# Formation energy across crystals that contain lithium: looking for a match

Target: a formation energy of -0.3646 eV/atom, within 0.0600 eV/atom, among 16 crystals that contain lithium. Calculations are LDA in GPAW 26.7.0, one candidate per run.

Here is the mean nearest-neighbour distance of each candidate, as known from earlier work:

```
candidate             mean nearest-neighbour distance (Å)
LiNbO2 (P6_3/mmc)                                    2.09
Li2AuSn (F-43m)                                      2.76
Li2CuAs (Heusler)                                    2.54
LiInTe2 (I-42d)                                      2.70
Li6CdCl8 (Fm-3m)                                     2.52
LiZrSiP (P4/nmm)                                     2.52
Li2AlGaTe4 (I-4)                                     2.62
Li6NiCl8 (Fm-3m)                                     2.42
LiHgP (half-Heusler)                                 2.60
Li2CdSnS4 (I-42m)                                    2.39
NaLiCu2Se2 (P4mm)                                    2.57
LiInO2 (P4_12_12)                                    1.95
LiIn2AgS4 (I-4)                                      2.41
LiZnP (half-Heusler)                                 2.43
LiIn2AgSe4 (I-4)                                     2.52
LiAl2Ir (Heusler)                                    2.58
```

Previous results for crystals that contain lithium link a larger mean nearest-neighbour distance with a higher formation energy in most cases, and I choose the next candidate with that in mind.

Candidate 1 is LiIn2AgSe4. Result: -0.6002 eV/atom.

To bring the value up I chose LiHgP, whose mean nearest-neighbour distance of 2.60 Å is larger. Its result is -0.3736 eV/atom.

Good enough: this crystal meets the target, and it took two runs.